Runs with PBEsol in VASP 6.6.1 are used to find the pressure at which the volume per atom of TiCoAs (half-Heusler) equals 13.66 Å³ within 0.06 Å³. Calculations are available only at the following settings: 0, 2.5, 5 and 10 GPa.

The search begins at 0 GPa, with a result of 14.15 Å³.

So far the result is too high. It is known that pressure lowers the volume per atom. The search therefore continues with 5 GPa and obtains 13.79 Å³.

The last step went the right way but not far enough, so 10 GPa comes next. It gives 13.47 Å³.

No available setting reaches the tolerance. The results for 5 GPa and 10 GPa, which are neighbours, lie on either side of the target of 13.66 Å³. Choosing the closer one gives 5 GPa with 13.79 Å³. On a straight line between them the target lies at about 7.0 GPa.

Each run mentioned so far appears in the table below, listed in the order of calculation.

```
pressure (GPa),volume per atom (Å³)
0,14.15
5,13.79
10,13.47
```